For Sc3Al2GaN6 (Amm2), the biaxial strain in the (100) plane is sought at which the strain normal to the plane equals -0.9 %, with a tolerance of 0.2 %. The values are obtained from calculations with r2SCAN in VASP 6.6.1. Results can be obtained at -2.4, -1.2, +1.2 and +2.4 %, and at no other settings.

The first run, at +2.4 %, gives -1.7 %. The result so far is too low. The relation that a crystal that is stretched in a plane usually gets thinner across it determines the side on which the search continues, and the calculation at -1.2 % yields 0.9 %.

Drawing a straight line through the two most recent runs gives an estimate of about +1.3 %. Of the available settings, +1.2 % lies nearest, and the run there gives -0.9 %. The target is thereby reached within the tolerance, and the search closes after three runs.

The table that follows lists each run in the order in which it was made.

<table>
<tr><th>strain (%)</th><th>normal strain (%)</th></tr>
<tr><td>2.4</td><td>-1.7</td></tr>
<tr><td>-1.2</td><td>0.9</td></tr>
<tr><td>1.2</td><td>-0.9</td></tr>
</table>